Goal: the biaxial strain in the (111) plane where HfPtSi (half-Heusler)'s in-plane stress comes to 3.773 GPa, within 0.400 GPa. Calculations are done with RPBE in GPAW 26.7.0. Runs are possible only at -1.5, -0.75, +0.75 and +1.5 %.

We begin at +0.75 % and get 2.046 GPa. The current value is too low. Physics tells us that more stretching needs more tensile stress. This points to +1.5 %, which gives 4.009 GPa. This meets the target 3.773 GPa. No further runs are needed.